At what pressure would the lattice parameter a of AlS (P6_3/mmc) reach 3.473 Å, within 0.004 Å? Calculations with r2SCAN+D3(BJ) in the unnamed code were used to find out. Only a fixed set of settings was available for the simulations: 0, 1.5, 3 and 6 GPa.

The initial run was made at 0 GPa and gave 3.558 Å. With the current value too high, the search drew on a basic fact: pressure usually shortens the lattice parameters. Following it, the next run was made at 1.5 GPa and gave 3.533 Å. Fitting a straight line to the last two runs gave an estimate of about 5.1 GPa. The closest available setting was 6 GPa, and it yielded 3.471 Å. With that, the target of 3.473 Å was met, and the search stopped.